### Screening crystals that contain germanium by minimum direct gap

Which of 9 crystals that contain germanium has a minimum direct gap of 4.85 eV, within 0.10 eV? To answer this, PBEsol calculations in VASP were run for one candidate at a time. Values of mean nearest-neighbour distance for all candidates were available from earlier calculations and are tabulated below.

```
candidate            mean nearest-neighbour distance (Å)
ZrGeO4 (P4/nbm)                                    1.860
Sc2GeTe2Se2 (I-4m2)                                2.771
Hf2SiGeO8 (P2/m)                                   1.891
Mg3Zn2GeO6 (P1)                                    1.951
Rb2GeSe3 (C2/m)                                    2.697
Zr2SiGeO8 (C2)                                     1.727
HfSiGe2O8 (Cmmm)                                   1.864
CdGePbTe4 (I-4)                                    2.712
ZrGe3O8 (Pm)                                       1.813
```

Among crystals that contain germanium, a larger mean nearest-neighbour distance had mostly gone with a smaller minimum direct gap in earlier results. The search used this as a guide, within crystals that contain germanium only.

Candidate 1, Mg3Zn2GeO6, gave a minimum direct gap of 2.00 eV. Below target, so the search moved to a smaller mean nearest-neighbour distance: Zr2SiGeO8 (1.727 Å) gave 4.81 eV. The match was found here, after two runs.